I wanted to find the strain along [110] under uniaxial stress at which the mean nearest-neighbour distance of WMoO6 (P4mm) reaches 1.8067 Å, within 0.0009 Å, using PBEsol calculations in VASP 6.6.1. I can only run calculations at the following settings: -2.4, -1.6, -0.8 and 0 %.

The first run, at 0 %, gave 1.8166 Å. The value so far is too high. Since stretching a crystal usually moves its atoms apart, I moved to −1.6 %, which gave 1.8045 Å. The target lies between the results at −1.6 % and 0 %, so I ran −0.8 % next. It gave 1.8091 Å. This search stops without a setting that meets the tolerance. The target of 1.8067 Å falls between the results of the adjacent settings −1.6 % and −0.8 %, and neither is close enough. The best available is −1.6 %, which gave 1.8045 Å. A linear estimate between them places the target at about −1.22 %.